The aim was to find the pressure for which the lattice parameter b of Si2N2O (Cmc2_1) equals 5.5166 Å to within 0.0070 Å. To this end, PBEsol calculations were run with Quantum ESPRESSO 7.5. For this search, computations are limited to the settings 0, 1.5, 3 and 6 GPa.

The search was started at 1.5 GPa. The result was 5.4910 Å. A value that is too low has been obtained up to this point. Since pressure usually shortens the lattice parameters, the setting 0 GPa is selected next, and the result is 5.5197 Å. The tolerance is met, and the search is concluded with two runs in total.